We seek the biaxial strain in the (001) plane at which LiCrO2 (C2/m) has an in-plane stress of -5.40 GPa, to within 0.50 GPa, and we use PBEsol in VASP to find it. The setting must come from the list -1.5, -0.75, +0.75 and +1.5 %, as these are the only values at which a run is possible.

A first calculation at +0.75 % returns 2.44 GPa.

So far the value is too high. Given that more stretching needs more tensile stress, the search turns to -1.5 %, where the calculation yields -5.20 GPa. This lies within the tolerance, and the search ends after two runs.